### A target band gap among crystals of space group I-4

There are 12 crystals of space group I-4 to choose from. We want one whose band gap is 4.333 eV, within 0.100 eV, and we calculate one candidate at a time with PBEsol in GPAW 26.7.0. Before we begin, it helps to see what is known. Earlier calculations give the following volumes per atom for the candidates.

```
candidate	volume per atom (Å³)
BSbO4	13.14
CrAgMoBiO8	12.71
CuAgHgSnS4	22.40
MgZnHg2Te4	32.37
AlPSe4	25.43
ZrHfSi2O8	9.75
Li2AlGaTe4	29.52
CdCuCl4	27.02
HfTiGe2O8	9.90
In2CuTe4	30.74
AlHgBiTe4	34.12
GeSnS4	25.43
```

In earlier results for crystals of space group I-4, crystals with a larger volume per atom mostly show a smaller band gap. The choice of candidate follows this trend.

1. We begin with Li2AlGaTe4. Its band gap comes out as 1.681 eV.
2. The result falls short of the target. So we look for a smaller volume per atom and take CrAgMoBiO8, with 12.71 Å³. Its result is 1.246 eV.
3. The result for CrAgMoBiO8 moved away from the target, against the rule of thumb. So the volume per atom is not all that matters. The search goes on. We are below the target, so the next crystal should have a smaller volume per atom. ZrHfSi2O8 fits, with 9.75 Å³, and gives 4.356 eV.

That value is near enough to the target, and we stop here with this crystal.